### Finding the strain along [0001] under uniaxial stress that gives LiMg2 (P6_3/mmc) the wanted mean nearest-neighbour distance

Here we search for the strain along [0001] under uniaxial stress that gives LiMg2 (P6_3/mmc) a mean nearest-neighbour distance of 2.9612 Å, within 0.0040 Å. Each run is a calculation with MEAM in LAMMPS 22 Jul 2025. We can only run the calculations at the following settings: -2, -1, 0, +1 and +2 %. Values in between are not available.

The calculation at +1 % comes first and gives 3.0240 Å. The value so far is too high. Since stretching a crystal usually moves its atoms apart, the next run uses −1 %, and it gives 2.9807 Å.

A linear estimate based on the last two runs points to about −1.9 %. At −2 %, the nearest available setting, the result is 2.9599 Å. We have hit the target of 2.9612 Å closely enough, so no more runs are needed. In total the search took three runs.